## Finding the biaxial strain in the (001) plane at which MnFe2Ni3 (P2/m) reaches a chosen density

In this example we ask at which biaxial strain in the (001) plane the density of MnFe2Ni3 (P2/m) reaches 7.917 g/cm³, within 0.010 g/cm³. We answer the question with calculations using MEAM in LAMMPS 22 Jul 2025. The calculations can be carried out only at the following settings: 0, +1, +2 and +3 %.

Our starting point is 0 %, which gives 8.200 g/cm³. Our result is too high, and we use what is known to decide the next step. As stretching a crystal usually lowers its density, the appropriate setting is +1 %. With it we obtain 8.104 g/cm³. If we draw a straight line through the last two runs, it meets the target at roughly +2.9 %. We therefore take the nearest available setting, +3 %, and obtain 7.918 g/cm³. This lies within the tolerance, and we stop the search at this point.